Target: change in volume per atom equal to 2.237 % within 0.300 %, among 14 bismuth-doped crystals. Method PET-OMat-S, code UPET, one candidate per run. The distance to the site's neighbours of each candidate is known from earlier calculations:

| candidate | crystal structure | defect | mean distance to neighbours (Å) |
|---|---|---|---|
| Co3Sn2S2 | R-3m | Bi-doped, cell of 28 atoms | 2.7997 |
| SnTe | rock salt | Bi-doped, cell of 32 atoms | 3.1969 |
| Cs2LiLuCl6 | Fm-3m | Bi-doped, cell of 40 atoms | 2.7229 |
| Hg4TeSe3 | P3m1 | Bi-doped, cell of 32 atoms | 2.9860 |
| Cr2CuSe4 | spinel | Bi-doped, cell of 28 atoms | 2.7339 |
| Ti2VCN2 | P-3m1 | Bi-doped, cell of 24 atoms | 2.3101 |
| Ga4As3P | R3m | Bi-doped, cell of 32 atoms | 2.6571 |
| MgAgSb | P4/nmm | Bi-doped, cell of 24 atoms | 3.1098 |
| MgAu2Sn2Pb | R3m | Bi-doped, cell of 24 atoms | 3.2884 |
| Hf3N4 | Fd-3m | Bi-doped, cell of 28 atoms | 2.2448 |
| Al3Ga4As7 | R3m | Bi-doped, cell of 42 atoms | 2.6897 |
| TiSnPb2O6 | P4mm | Bi-doped, cell of 40 atoms | 2.2592 |
| Si3Ge5 | P3m1 | Bi-doped, cell of 72 atoms | 2.6934 |
| Mg2SiSnN4 | I-4 | Bi-doped, cell of 32 atoms | 2.3804 |

Earlier results for bismuth-doped crystals show that those with a larger distance to the site's neighbours mostly have a smaller change in volume per atom. That guides the choice here.

Starting with Bi-doped Si3Ge5, the change in volume per atom comes out as 1.018 %.

Below target, so the next candidate has a smaller distance to the site's neighbours: Bi-doped Mg2SiSnN4 at 2.3804 Å. It gives 3.537 %.

A linear estimate through the last two runs gives about 2.5419 Å in distance to the site's neighbours. The closest candidate not yet run is Bi-doped Ga4As3P, at 2.6571 Å. It gives 2.321 %.

This crystal meets the target within the tolerance. Total: three runs.